The runs below search for the biaxial strain in the (001) plane that gives MgZn2CdO4 (Amm2) a mean nearest-neighbour distance of 2.0286 Å, allowing 0.0020 Å either way. They were done with PBE in VASP. Within this data set, results can only be looked up at -2.4, -1.2, 0, +1.2 and +2.4 %.

The search starts at 0 %, where the result is 2.0150 Å.
We know that stretching a crystal usually moves its atoms apart. With the value so far too low, the next run is placed at +1.2 %. It gives 2.0222 Å.
A linear estimate from the last two runs gives about +2.3 %. The next run is therefore at +2.4 %, the nearest available setting, and the result is 2.0298 Å.
This is within the tolerance, and the search ends after three runs.

The runs described above are summarised in the table below, in the order in which they were performed.

| strain (%) | mean nearest-neighbour distance (Å) |
|---|---|
| 0 | 2.0150 |
| 1.2 | 2.0222 |
| 2.4 | 2.0298 |